## Finding the strain along [11-20] under uniaxial stress that gives Ga4TeSe2S (R3m) a target volume per atom

For Ga4TeSe2S (R3m), find the strain along [11-20] under uniaxial stress that gives a volume per atom of 24.72 Å³, within 0.01 Å³. Method PET-MAD-S 1.6+D3(BJ), program UPET. Only -2.25, -1.5, -0.75 and 0 % are available as settings.

Beginning at 0 %: 24.91 Å³.

The value is too high. Since stretching a crystal usually gives it more volume, the next setting is -1.5 %, which gives 24.72 Å³.

This lies within tolerance. No further runs are needed.